Using VASP with rev-vdW-DF2, we go through 12 crystals that contain boron, one at a time, to find an effective hole mass of 0.792 mₑ within 0.020 mₑ. For each candidate, the minimum direct gap is known from earlier calculations and appears below.

```
candidate  structure  minimum direct gap (eV)
InBN2           Aem2                      1.9
B2SeC            R3m                      2.9
AlGaB2N4       P-6m2                      1.9
Ga2B2AsN3      P-6m2                      0.7
GaB3P2N2         R3m                      1.1
B3SbN2          P31m                      1.7
Al2B3PN4          Cm                      1.2
AlGa2BN4       P-6m2                      1.5
Al4B4AsN7       Pmm2                      1.3
B4AsN3         P-6m2                      0.3
InBN2           Pmmn                      0.6
GaBS2          P-6m2                      2.4
```

We let earlier results for crystals that contain boron guide the choice. In those, the ones with a larger minimum direct gap mostly have a larger effective hole mass. The first candidate is B4AsN3, with an effective hole mass of 0.066 mₑ. The value falls short, so we look for a larger minimum direct gap. GaBS2 has 2.4 eV and gives 0.790 mₑ. That matches the target of 0.792 mₑ, so this is the crystal we were looking for, found after two runs.